Picking out one of the crystals of three elements with a given effective hole mass

Among 13 crystals of three elements, which one has an effective hole mass of 1.861 mₑ, within 0.090 mₑ? We calculate the effective hole mass one candidate at a time with r2SCAN in VASP. The geometries used here come from an earlier relaxation with PBEsol. Earlier calculations provide the band gap for all of the candidates, collected in this table:

| candidate | structure | band gap (eV) |
|---|---|---|
| Cs4ClF3 | Pm-3m | 5.67 |
| Sc5GaN6 | P-6m2 | 1.37 |
| ScTaO4 | P-4m2 | 3.00 |
| Si3Ge3N8 | R-3m | 3.18 |
| TaVO5 | P2_1/m | 1.84 |
| Al5InN6 | P2/m | 4.16 |
| YTaO4 | P2_1 | 3.58 |
| GaInS2 | Pmn2_1 | 1.64 |
| LiClO3 | Pnma | 5.36 |
| LaY3O6 | P3m1 | 4.56 |
| La2TiO5 | Pnma | 3.88 |
| Li5AgCl6 | P-3m1 | 3.96 |
| In3BN4 | P3m1 | 0.44 |

What guides the choice is a trend in earlier results for crystals of three elements: where the band gap is larger, the effective hole mass is mostly larger too. First up is Sc5GaN6, which gives 0.333 mₑ. We're below the target, so we pick La2TiO5, whose band gap of 3.88 eV is larger. That gives 2.182 mₑ. Drawing a straight line through the last two points, the target should sit near a band gap of 3.44 eV. The closest remaining candidate is YTaO4, at 3.58 eV, which gives 1.897 mₑ. So the search stops here, since this crystal is the one we were after, found after three runs.